# Searching crystals of space group P3m1 for a wanted maximum zone-centre phonon frequency without LO shift

We looked for a crystal among 12 crystals of space group P3m1 whose maximum zone-centre phonon frequency without LO shift is 641.12 cm⁻¹, within 10.00 cm⁻¹, calculating one candidate at a time using PET-MAD-S 1.6 in UPET 0.3.1. Below, each candidate is listed with its volume per atom as found in earlier calculations.

```
candidate    volume per atom (Å³)
BaHfS3                       25.2
InBSbAs                      23.0
AlSb2AsP2                    30.3
CdZnS2                       22.4
AlGaBSb3                     25.4
Zn5HgTe4Se2                  27.6
AlGa2In3As6                  25.6
Ga5In3P8                     22.3
Si7Sn                        21.8
Cd2HgTe2S                    31.9
TiWN                         12.0
TaWC                         13.1
```

Within crystals of space group P3m1, the volume per atom and the maximum zone-centre phonon frequency without LO shift have mostly moved in opposite directions in earlier results: a larger volume per atom, a lower maximum zone-centre phonon frequency without LO shift. That helps decide where to look. A first calculation for Si7Sn yields a maximum zone-centre phonon frequency without LO shift of 494.26 cm⁻¹. That is too low, so a crystal with a smaller volume per atom comes next: TaWC, with a volume per atom of 13.1 Å³. It gives 643.35 cm⁻¹. This crystal is the one we were looking for, so the search stops here.